Using MACE-MPA-0 in MACE, I search for the biaxial strain in the (001) plane at which the density of Sr3Ti2RuO9 (P4/mmm) equals 5.25 g/cm³, within 0.01 g/cm³. For this question, I am limited to 0, +0.75, +1.5 and +2.25 %.

At 0 % the calculation gives 5.40 g/cm³. My result is too high at this point. Since stretching a crystal usually lowers its density, the next setting should be +0.75 %. It gives 5.35 g/cm³. The linear estimate from the last two runs puts the target at about +2.25 %. The nearest setting I can use is +2.25 %, and there I get 5.25 g/cm³. This is within the tolerance, so the search ends here.